Among 10 crystals of three elements, a formation energy of -1.01 eV/atom, within 0.09 eV/atom, is sought. Each candidate is calculated in turn with PBEsol in VASP.

The mean atomic mass of each candidate is already known:

```
candidate         mean atomic mass (u)
Al2Ge2O7 (C2/c)                     28
Ni4Hg3Si3 (Pm)                      92
ZnGeO3 (Pnma)                       37
SrCa2Sb2 (P-3m1)                    82
MnCoPd2 (C2/m)                      82
LiGaS2 (Pca2_1)                     35
Ta2NbP3 (P3m1)                      91
KPbSb (P4/nmm)                     123
Mg3CuO4 (Pm-3m)                     25
Pr2Ta2O9 (C2/m)                     61
```

The choice is guided by earlier results for crystals of three elements: a higher mean atomic mass usually comes with a higher formation energy.

The search starts with KPbSb, which gives -0.25 eV/atom. Too high. Next is a crystal with a lower mean atomic mass: Ni4Hg3Si3, at 92 u. It gives -0.19 eV/atom. The rule of thumb fails for Ni4Hg3Si3, whose result lies further from the target. The mean atomic mass is not the only factor. To lower the result, Pr2Ta2O9, with a lower mean atomic mass of 61 u, is calculated next: -3.06 eV/atom. The value lies below the target, so Ta2NbP3 is chosen for its higher mean atomic mass, 91 u. It yields -0.12 eV/atom. This is too high, so the next candidate has a lower mean atomic mass: SrCa2Sb2, with 82 u. It gives -1.03 eV/atom. This is within the tolerance, and the search stops at this crystal after five runs.